The question is which of 11 crystals that contain silicon has a Debye temperature of 483.18 K, within 10.00 K. To answer it, the Debye temperature is calculated with PBEsol in VASP 6.6.1, one candidate after the other. Below, the mean nearest-neighbour distance of each candidate is given as found in earlier calculations.

| candidate | structure | mean nearest-neighbour distance (Å) |
|---|---|---|
| BSi2As | I-42d | 2.112 |
| HfWSi | Ima2 | 2.591 |
| Cd2Si2Sb3As | C2 | 2.528 |
| NbPtSi | Pnma | 2.476 |
| ZnCdSi2As4 | I-4 | 2.409 |
| Si2GeSn | Fmm2 | 2.445 |
| TiNiRuSi2 | I-4m2 | 2.398 |
| FeNiSi2 | Pmn2_1 | 2.263 |
| TiSi2C3 | P6_3mc | 1.911 |
| ZrSiO | P4/nmm | 2.231 |
| WSiGe | P4/mmm | 2.628 |

Earlier results for crystals that contain silicon show that those with a larger mean nearest-neighbour distance mostly have a lower Debye temperature. This guides the choice of candidates. Calculating BSi2As first gives a Debye temperature of 621.38 K. To bring the value down, the search moves to a larger mean nearest-neighbour distance. With 2.231 Å, ZrSiO is chosen, and it gives 642.90 K. Contrary to the rule of thumb, ZrSiO took the value further from the target. The mean nearest-neighbour distance is clearly not all that counts, and the search continues. Since the value is too high, we turn to Si2GeSn, with a larger mean nearest-neighbour distance of 2.445 Å. The result is 318.15 K. A linear estimate from the last two results places the target near a mean nearest-neighbour distance of 2.336 Å. The closest remaining candidate is TiNiRuSi2 (2.398 Å), which yields 478.67 K. This crystal meets the target within the tolerance, which ends the search after four runs.